This memo describes a search for the biaxial strain in the (10-10) plane at which Mg3Cd3Te5Se (P3m1) has a mean nearest-neighbour distance of 2.759 Å, with a tolerance of 0.001 Å. The calculations use PET-MAD-S 1.6 in UPET. Calculations are available only at the following settings: 0, +1.2, +2.4 and +3.6 %.

A first calculation at +3.6 % yields 2.779 Å. With the result too high, the next setting is chosen on the side indicated by physics: stretching a crystal usually moves its atoms apart. The run at +1.2 % returns 2.765 Å. The linear estimate based on the last two runs is approximately +0.2 %. The closest setting that can be used is 0 %, and it yields 2.760 Å. This is within the tolerance of the target, and the search ends.